Which of 9 crystals that contain tin has a minimum direct gap of 2.62 eV, within 0.07 eV? Candidates are calculated one at a time with PBE in GPAW. The mean atomic mass of each candidate is already known and is listed below.

\begin{tabular}{lrr}
\hline
candidate & structure & mean atomic mass (u) \\
\hline
Ge3SnSe2S2 & Imm2 & 69.8 \\
HfSn2N4 & Pm & 67.4 \\
Mg2GeSnN4 & Pc & 37.0 \\
Si4GeSnN8 & Pm & 29.7 \\
Zn4SiGeSn2N8 & P1 & 44.5 \\
Zn2SnO3 & Cmc2\_1 & 49.6 \\
HfSnO4 & P-42\_1m & 60.2 \\
WSiSnO6 & R3 & 47.4 \\
CaSnSe2 & R-3m & 79.2 \\
\hline
\end{tabular}

For crystals that contain tin, earlier results indicate that the minimum direct gap is mostly smaller when the mean atomic mass is higher. This rule guided the next choice. Starting with Mg2GeSnN4, the calculated minimum direct gap is 1.72 eV. The result is too low, so a crystal with a lower mean atomic mass is chosen next: Si4GeSnN8, with 29.7 u. It gives 2.67 eV. With this result the search is complete: this crystal is the one required.